The goal is an elastic constant C12 of 129.9 GPa, within 2.0 GPa. We test 11 crystals that contain gadolinium one by one, using MACE-MPA-0 in MACE 0.3.16.

Earlier calculations give the formation energy of each candidate:

| candidate | structure | formation energy (eV/atom) |
|---|---|---|
| LaGd3O6 | P3m1 | −3.58 |
| Gd2Se2S | P-6m2 | −1.76 |
| YbGdAl2O6 | P-3m1 | −3.08 |
| GdMn2Sb2 | P-3m1 | −0.25 |
| Gd2YO2 | I4/mmm | −2.24 |
| GdZnTl | P6_3/mmc | −0.34 |
| LaGdTeO2 | P3m1 | −3.01 |
| GdCdHg | P6_3/mmc | −0.40 |
| LaGdSeO2 | P3m1 | −3.20 |
| LaGdSi4 | I-4m2 | −0.63 |
| LaGdSO2 | P3m1 | −3.26 |

In earlier results for crystals that contain gadolinium, a lower elastic constant C12 mostly comes with a higher formation energy. Candidates are chosen with this in mind.

A first calculation, for GdMn2Sb2, gives 28.1 GPa.

Below the target, the search moves to a lower formation energy and takes LaGd3O6 (−3.58 eV/atom). This gives 131.2 GPa.

This crystal is the one sought, and the search stops.